### The biaxial strain in the (001) plane at which CoNi2AuSi4 (Pm) reaches a target volume per atom

We look for the biaxial strain in the (001) plane that brings the volume per atom of CoNi2AuSi4 (Pm) to 12.698 Å³ within 0.020 Å³, using PBEsol in VASP 6.6.1. Runs are possible at -3, -2, -1 and 0 %, and at no other setting.

At 0 %, the first calculation yields 12.802 Å³.
The current result is too high. We use the fact that stretching a crystal usually gives it more volume and choose -2 % as the next setting. This run gives 12.571 Å³.
The last two runs, joined by a straight line, reach the target near -0.9 %. The run at -1 %, the nearest setting, returns 12.688 Å³.
The result meets the target 12.698 Å³ within the tolerance, and we stop here after three runs.